This search looked for the biaxial strain in the (0001) plane that brought the isotopically pure lattice thermal conductivity at 300 K of AlN (wurtzite) to 301.72 W/(m K), with a tolerance of 3.00 W/(m K), using PET-MAD-S 1.6+D3(BJ) in UPET. Only the settings -2.25, -1.5, -0.75 and 0 % were available for the runs.

The first run, at -1.5 %, gave 322.46 W/(m K). The value was above the target. Since one run gave no direction, a second run followed at -2.25 %, giving 345.62 W/(m K). A straight line through the last two runs reached the target at about -0.83 %. The nearest setting available was -0.75 %, which gave 300.27 W/(m K). This met the tolerance, and no further runs were needed. In total, three runs were made.